Which of these 14 crystals that contain nitrogen has a minimum direct gap of 6.19 eV, give or take 0.20 eV? We go through them one by one, computing the minimum direct gap with GLLB-SC in GPAW. Before any of this, the structures had been relaxed with a different method, PBEsol.

We already know the mean atomic mass of all the candidates:

| candidate | structure | mean atomic mass (u) |
|---|---|---|
| HfSnN2 | Ima2 | 81.3 |
| SnH5CI3N2 | Amm2 | 45.4 |
| AlGaB2N4 | Cm | 21.8 |
| NaNF6 | Fm-3m | 18.9 |
| Ge3Sn3N8 | R-3m | 49.0 |
| Ca2NF | P-3m1 | 28.3 |
| Si4GePbN8 | F-43m | 36.0 |
| Si3C3N8 | Pm | 16.6 |
| Al2InN3 | P3m1 | 35.1 |
| YAl2Ga4InN8 | Pm | 40.5 |
| AlBN2 | R3m | 16.5 |
| Sr2ZnN2 | I4/mmm | 53.7 |
| AgNO3 | R-3c | 34.0 |
| GaB2PN2 | P3m1 | 25.1 |

What guides the choice is a trend in earlier results for crystals that contain nitrogen: where the mean atomic mass is higher, the minimum direct gap is mostly smaller.

We start with Si3C3N8, and its minimum direct gap comes out as 3.99 eV. The value is too low. The next choice is therefore AlBN2, which has a lower mean atomic mass of 16.5 u, and its result is 6.22 eV. That settles it: this crystal is the one we were looking for.